# Finding a match for a given ionisation energy in films with (010) faces

Which of these 12 films with (010) faces has an ionisation energy of 5.3 eV, within 0.1 eV? We calculate the ionisation energy one candidate at a time, using r2SCAN+D3(BJ)-ATM in the unnamed code. Earlier calculations give the mean nearest-neighbour distance of each candidate:

| candidate | crystal structure | film | mean nearest-neighbour distance (Å) |
|---|---|---|---|
| La5As4P(010) | Immm | 9.1 Å | 3.02 |
| Cu2GeS3(010) | Cc | 5.7 Å | 2.22 |
| AlGa4InN6(010) | Cm | 9.8 Å | 1.90 |
| YScInN3(010) | Imm2 | 7.1 Å | 2.28 |
| AlGaIn4As6(010) | Cm | 18.9 Å | 2.51 |
| NbVO5(010) | Cm | 5.5 Å | 1.73 |
| Na2LiRh3O6(010) | C2/m | 14.1 Å | 2.08 |
| SrCaZn4P4(010) | C2/m | 6.0 Å | 2.48 |
| Sc2TaNbO8(010) | Cmmm | 10.4 Å | 1.97 |
| Mg3Cd2O5(010) | Immm | 6.7 Å | 2.15 |
| Ag2S3(010) | Fdd2 | 12.3 Å | 2.23 |
| BaZnF4(010) | Cmc2_1 | 14.6 Å | 2.10 |

The choice follows a trend seen in earlier results. For films with (010) faces, those with a larger mean nearest-neighbour distance mostly have a lower ionisation energy.

AlGa4InN6(010) is calculated first and gives 6.2 eV.

Too high. We choose BaZnF4(010), with a larger mean nearest-neighbour distance of 2.10 Å. It gives 7.6 eV.

The run on BaZnF4(010) did not follow the mean nearest-neighbour distance trend. The result moved away from the target. The search goes on. We are above the target, so we look for a larger mean nearest-neighbour distance. The choice falls on AlGaIn4As6(010), with 2.51 Å, which gives 5.1 eV.

A straight line through the last two results puts the target at a mean nearest-neighbour distance of about 2.48 Å. Of those left, SrCaZn4P4(010) comes nearest (2.48 Å). It gives 4.2 eV.

For SrCaZn4P4(010) the result moved away from the target. The mean nearest-neighbour distance is a rough guide only. We continue. The next candidate, Cu2GeS3(010), has a smaller mean nearest-neighbour distance of 2.22 Å, chosen because the last result was too low. Its result is 5.3 eV.

This is the crystal that was looked for. The search ends after five runs.